Search among crystals that contain tantalum for a given mean nearest-neighbour distance

Question: which of 13 crystals that contain tantalum has a mean nearest-neighbour distance of 1.98 Å, within 0.04 Å? The mean nearest-neighbour distance is calculated with SevenNet-0 in SevenNet, one candidate at a time. Candidates and their known mean atomic mass:

| candidate | mean atomic mass (u) |
|---|---|
| TaNbVN3 (P-6) | 61.1 |
| Ta3Nb2C5 (C2/m) | 78.9 |
| TiTaNb2O8 (Pm) | 45.2 |
| Ta2NbCo9 (P-3m1) | 82.1 |
| YTaGe2O8 (I-4) | 45.3 |
| TaWMo (I4mm) | 153.6 |
| Hf4TaNb3Re4 (P2/m) | 159.9 |
| Ca3Ta2O8 (R-3m) | 46.9 |
| TaNb5C3N3 (P31m) | 60.3 |
| TaBO4 (I4_1/amd) | 42.6 |
| Ca2TaBiO6 (Pmm2) | 56.6 |
| TiTaP2 (P4/mmm) | 72.7 |
| NaTaO3 (R3c) | 50.4 |

In earlier results for crystals that contain tantalum, mean atomic mass and mean nearest-neighbour distance mostly rise together, with a higher mean atomic mass corresponding to a larger mean nearest-neighbour distance. Candidates are chosen accordingly. Run 1: TaNbVN3, mean nearest-neighbour distance 2.09 Å. The value is above the target. The next candidate, NaTaO3, has a lower mean atomic mass (50.4 u) and gives 2.06 Å. Since the result exceeds the target, the search turns to TaBO4, whose mean atomic mass is lower, at 42.6 u. Its result is 1.58 Å. A straight line through the last two results puts the target at a mean atomic mass of about 49.1 u. Of the remaining candidates, Ca3Ta2O8 comes nearest (46.9 u). It gives 1.97 Å. With a deviation from 1.98 Å inside the tolerance, this crystal is the one sought.